Suppose we need the density of WMoP2I2 (Pmc2_1) to be 7.14 g/cm³, within 0.03 g/cm³. We find the pressure that achieves this by calculating with optB88-vdW in CP2K at one setting after another. Runs were not possible at arbitrary settings. We could use 0, 1, 2 and 4 GPa and no others.

Our first calculation is at 2 GPa. The result is 7.31 g/cm³.

The result so far is too high. Since pressure raises the density, the next setting should lie on the side that corrects this, so we ran 0 GPa, which gave 6.94 g/cm³.

A straight line through the last two runs reaches the target at about 1.1 GPa. The nearest available setting is 1 GPa, which gives 7.14 g/cm³.

This result meets the target within the tolerance, so we stopped the search at this point.